## Screening crystals that contain selenium for a given Young's modulus

This section identifies which of 16 crystals that contain selenium reaches a Young's modulus of 27.87 GPa to within 6.00 GPa. Each candidate is calculated in turn with r2SCAN in VASP. Values of volume per atom for all candidates, known from earlier calculations, are collected in the table below.

| candidate | volume per atom (Å³) |
|---|---|
| K8Se3S (Pm-3m) | 36.79 |
| Ga2CuAgSe4 (I-4) | 23.32 |
| AlCd2CuSe4 (I-4) | 24.99 |
| CaSe (rock salt) | 26.24 |
| Be3HgSeS3 (P3m1) | 17.56 |
| Al4SeCN2 (I-42m) | 13.12 |
| TiCdCu2Se4 (I-42m) | 23.33 |
| TaSe4 (P4/mcc) | 22.92 |
| GaAgHg2Se4 (I-42m) | 27.22 |
| HgSe (P3_121) | 27.84 |
| Mg2TeSe (P-4m2) | 29.76 |
| VSe (Cmcm) | 18.46 |
| Sn3SeS2 (P-3m1) | 25.40 |
| WSe3 (ReO3 type) | 29.52 |
| Al4SeC2S (I-4) | 15.79 |
| In2Ag2Te3Se (C2) | 32.48 |

Among crystals that contain selenium, a larger volume per atom mostly goes with a lower Young's modulus, according to earlier results. The search uses this trend.

As the first candidate, TaSe4 has a Young's modulus of 95.74 GPa. To lower the result, we select Mg2TeSe, with a larger volume per atom of 29.76 Å³. Its value is 41.90 GPa. A straight line through the last two results puts the target at a volume per atom of about 31.54 Å³. Of the remaining candidates, In2Ag2Te3Se comes nearest (32.48 Å³), and it gives 38.40 GPa. This is above the target, so a crystal with a larger volume per atom is next: K8Se3S, with 36.79 Å³. It gives 23.04 GPa. This crystal meets the target, and no further candidates are examined.